### Crystals of four elements: locating a crystal with a chosen effective electron mass

This search covers 13 crystals of four elements. We seek an effective electron mass of 0.279 mₑ within 0.010 mₑ. Each candidate is calculated in turn with PBE+D3(BJ) in GPAW. Before these calculations, all structures had been relaxed with PBEsol.

The table lists the band gap of each candidate, taken from earlier calculations.

```
candidate	band gap (eV)
MgZnHgTe3 (P3m1)	0.567
Zn2Cd2TeSe3 (P3m1)	0.611
Al2Ga3InP6 (P-4m2)	1.461
AlGa2As2P (P3m1)	1.148
Al3Ga3As5P (Cm)	1.326
Zn6CdHgS8 (P3m1)	0.913
MgZnGe2O6 (R3)	3.023
In4TeSeS2 (Pm)	0.526
Al4GaInSb6 (P3m1)	0.325
Rb2SeI3Cl3 (R3m)	1.272
MgZn2CdS4 (P3m1)	1.713
Mg6Cd2Se3S5 (P3m1)	1.429
MgZn2CdSe4 (P3m1)	1.029
```

For crystals of four elements, band gap and effective electron mass mostly rise together in earlier results. A larger band gap therefore suggests a larger effective electron mass. First, AlGa2As2P: the effective electron mass is 0.076 mₑ. Since this is too low, a crystal with a larger band gap is taken next: MgZnGe2O6, with a band gap of 3.023 eV, which gives 0.281 mₑ. This crystal matches the target of 0.279 mₑ. No further candidates are needed.